For La3BePS4 (P-43m), we search for the biaxial strain in the (001) plane that gives a mean nearest-neighbour distance of 2.435 Å, within 0.002 Å. Each run uses PET-OMAD-S in UPET. Only -2, -1, 0, +1 and +2 % are available as settings for the runs.

Starting at 0 %, we obtain 2.450 Å. So far the result is too high. We know that stretching a crystal usually moves its atoms apart, so the next run uses -1 % and gives 2.441 Å.

A straight line through the last two points meets the target at roughly -1.7 %. At -2 %, the nearest setting, we get 2.432 Å. Between -2 % and -1 % there is no further setting to try, and neither result falls within the tolerance of the target. The best we have is -2 %, which gives 2.432 Å. Interpolating linearly, 2.435 Å would lie at about -1.7 %.